A search over the share of Ga replaced by Al for a wanted volume per atom of GaBAsN (P-6m2)

For GaBAsN (P-6m2), the share of Ga replaced by Al is to be found at which the volume per atom comes to 15.2 Å³ ± 0.1 Å³. Each setting is calculated with PBE+D3(BJ) in Quantum ESPRESSO. We can perform runs at 0, 33.3, 66.7 and 100 %, but at no other settings.

At 33.3 %, the starting point, the calculation gives 15.6 Å³. The value is too high so far. To learn how it responds, the next run is at 66.7 %, giving 15.4 Å³. Since the last step fell short, the search continues in the same direction to 100 %, which gives 15.1 Å³. The deviation from the target is now within the tolerance. The search therefore ends after three runs. Between the runs, an interpolation places the exact value of 15.2 Å³ near 88.9 %.